### Searching crystals of space group C2 that contain oxygen for a target Young's modulus

We are looking for a crystal among 13 crystals of space group C2 that contain oxygen whose Young's modulus is 208.9 GPa, give or take 5.0 GPa. Each candidate is calculated separately with MACE-MPA-0 in MACE 0.3.16.

For each candidate, the formation energy is known from previous calculations:

| candidate | formation energy (eV/atom) |
|---|---|
| Mg3ZnHg2O6 | −1.728 |
| YTiTa2O8 | −3.143 |
| LuB3O6 | −2.931 |
| Lu2TaNbO8 | −3.380 |
| KInP2O7 | −2.293 |
| MgSi2SnO7 | −2.643 |
| Y2TaNbO8 | −3.349 |
| LuSc5Ta2O14 | −3.471 |
| HfTiSi6O16 | −3.043 |
| Na3LiAl4O8 | −2.742 |
| TiGe2O6 | −2.260 |
| LaY2ScSi4O14 | −3.354 |
| LaScSi2O7 | −3.348 |

Among crystals of space group C2 that contain oxygen, a higher formation energy mostly goes with a lower Young's modulus, according to earlier results. That helps us decide which candidate to try. The search begins with MgSi2SnO7. Its Young's modulus is 179.1 GPa. To bring the result up, we choose LuB3O6, whose formation energy of −2.931 eV/atom is lower. Its result is 65.0 GPa. The result for LuB3O6 breaks the rule of thumb, a reminder that the formation energy is not the only factor. The search continues. Since the result is too low, the next candidate should have a lower formation energy. We take LuSc5Ta2O14 (−3.471 eV/atom) and get 206.8 GPa. This is the crystal we were looking for, so the search stops here.